Which of 11 crystals that contain silicon has a longitudinal speed of sound of 3.4 km/s, within 0.1 km/s? The longitudinal speed of sound is calculated for one candidate at a time, with PET-MAD-S 1.6 in UPET.

The table lists the candidates with their mean nearest-neighbour distance. The values come from earlier calculations.

```
candidate,mean nearest-neighbour distance (Å)
Si4Ge5Sn (I-4),2.4255
PdPt3Si2Ge2 (Pm),2.4458
Si9Ge5 (Cm),2.3728
Si7C3 (R3m),1.9767
Si3Ge2Sn (P3m1),2.4297
Hf2SiN4 (I-42d),1.8382
PtIrSi2 (Pmn2_1),2.4014
K3AuSi3Ge (Pmn2_1),2.7569
Mg3ZnSi2Sn2N8 (C2),1.8782
LaZn3Si2 (P6/mmm),2.6717
NbWSi2Ge2 (P4mm),2.6638
```

Among crystals that contain silicon, a larger mean nearest-neighbour distance mostly goes with a lower longitudinal speed of sound, according to earlier results. The search made use of this. The search begins with NbWSi2Ge2, which gives 6.3 km/s. The result is above the target. So the next candidate has a larger mean nearest-neighbour distance: K3AuSi3Ge, at 2.7569 Å. It gives 3.4 km/s. At 3.4 km/s, K3AuSi3Ge meets the target of 3.4 km/s. This took two runs in all.